A prescribed volume per atom for CrB (I4_1/amd) and the pressure required to reach it

The pressure at which the volume per atom of CrB (I4_1/amd) attains 8.11 Å³, to within 0.02 Å³, is to be determined. For this purpose, calculations are carried out with SevenNet-l3i5 using SevenNet 0.13.0. The settings open to calculation are restricted to 0, 5, 10 and 15 GPa.

The starting point is 0 GPa, for which 8.37 Å³ is found. The value obtained so far is too high. Since pressure lowers the volume per atom, the next run is made at 5 GPa, which gives 8.23 Å³. From a straight line through the two most recent results, the target is expected at about 9.3 GPa. At 10 GPa, the closest setting available, 8.10 Å³ is obtained. The deviation from the target of 8.11 Å³ is within the tolerance, so the search stops here, after three runs in all.